Among 10 crystals that contain tungsten, we look for one with a formation energy of −1.1812 eV/atom, within 0.0400 eV/atom. The formation energy is calculated with PBE using GPAW, for one candidate after another. For each candidate, the volume per atom is known from earlier calculations:

```
candidate         volume per atom (Å³)
TaWMoP3 (Cm)                    15.055
Hf2WMoN4 (P-6m2)                10.940
WSO6 (R-3)                      10.271
VWC2 (P-4m2)                    12.278
WMo3 (P4/mmm)                   15.836
WS3 (P6/mmm)                    28.045
WPb2 (P6_222)                   22.596
W3Si4Ge2 (Fmm2)                 14.275
TaW2Si6 (C222)                  13.981
PtIrW2 (Pmm2)                   15.290
```

The choice is guided by earlier results for crystals that contain tungsten. In these, a larger volume per atom mostly comes with a higher formation energy. We begin with WPb2. Its formation energy comes out as 1.0621 eV/atom. Too high. WSO6, with a smaller volume per atom of 10.271 Å³, comes next. It yields −1.1867 eV/atom. With this result the search ends: this crystal is the one that was looked for.